This search concerns HfAlGaMoO8 (Cm) and its in-plane stress. The target is -4.291 GPa, with a tolerance of 0.800 GPa. The setting to vary is the biaxial strain in the (010) plane, and the runs use PBEsol in VASP. Runs can be carried out at -2.4, -1.2, +1.2 and +2.4 % and at no other settings.

The first setting tried is +1.2 %. The calculation gives 3.802 GPa. The current value is too high. From physics, more stretching needs more tensile stress. The search therefore moves to -2.4 %. This run gives -8.906 GPa. Drawing a straight line through the last two results gives about -1.1 % for the target. The nearest setting available is -1.2 %. It yields -4.247 GPa. That meets the target of -4.291 GPa. No further runs are needed.